The aim is to find the share of Br replaced by Cl at which the volume per atom of CsPbBr3 (cubic perovskite) reaches 42.133 Å³, within 0.300 Å³. Calculations with r2SCAN in GPAW 26.7.0 are used. Runs can be made at 0, 33.3, 66.7 and 100 % and at no other settings.

We start at 33.3 % and obtain 40.051 Å³. This is too low, and one run does not show which way to go. A second run at 66.7 % gives 38.220 Å³. The result moved away from the target, so the next run is at 0 %, on the other side, giving 41.932 Å³. The result is within tolerance, which ends the search after three runs.